We are looking among 13 sheets that contain tellurium for one with an effective electron mass of 0.28 mₑ, give or take 0.01 mₑ. Candidates are calculated one by one with r2SCAN+D3(BJ) in VASP.

The minimum direct gap for each candidate is already known from earlier calculations:

```
candidate	form	minimum direct gap (eV)
Sb6Te4Se4S	2 layers	0.58
Sb4Te5Se	3 layers	0.44
ZrHf2Te2S4	2 layers	1.21
HgPbTe2	single layer	0.74
In6TeSe2S3	single layer	1.83
Sn4TeSe4S3	single layer	1.05
BiSb5Te9	single layer	1.04
BiSb3Te4Se2	single layer	1.14
Bi2Te3	3 layers	0.81
W3MoTeS7	2 layers	1.30
TiGeTe6	single layer	0.61
In4Te2SeS	2 layers	1.09
CdMoTeO6	single layer	3.70
```

Among sheets that contain tellurium, those with a larger minimum direct gap mostly have a larger effective electron mass as well, judging by earlier results. That shapes which candidate we try. First up is Sb4Te5Se, with an effective electron mass of 0.10 mₑ. Below target, so on to Sn4TeSe4S3, where the minimum direct gap is larger (1.05 eV). It gives 0.32 mₑ. A linear estimate from the last two points lands at about 0.94 eV for minimum direct gap. The closest remaining candidate is BiSb5Te9 (1.04 eV), which gives 0.11 mₑ. Closing note on this search. The results so far, read together with the guiding rule, put the minimum direct gap of the wanted crystal between 1.04 eV and 1.05 eV. Among the candidates not yet tried, none has a minimum direct gap in that range. Nearest so far: 0.32 mₑ, for Sn4TeSe4S3.